**Looking for the biaxial strain in the (111) plane that gives Cr3Si (Pm-3n) the wanted mean nearest-neighbour distance**

At which biaxial strain in the (111) plane does the mean nearest-neighbour distance of Cr3Si (Pm-3n) come to 2.3064 Å, give or take 0.0020 Å? We answer this with PBE runs in VASP 6.6.1. The available settings are limited to -3.6, -2.4, -1.2 and 0 %, and the answer must be sought among these.

At 0 % the first run comes out at 2.3219 Å. -2.4 % is the next setting to try, since the current value is too high and stretching a crystal usually moves its atoms apart. It comes out at 2.2923 Å. From a straight line through the two latest results, the target should be near -1.3 %. At -1.2 %, the closest option, the result is 2.3069 Å. This falls within the tolerance of the target, and the search ends after three runs.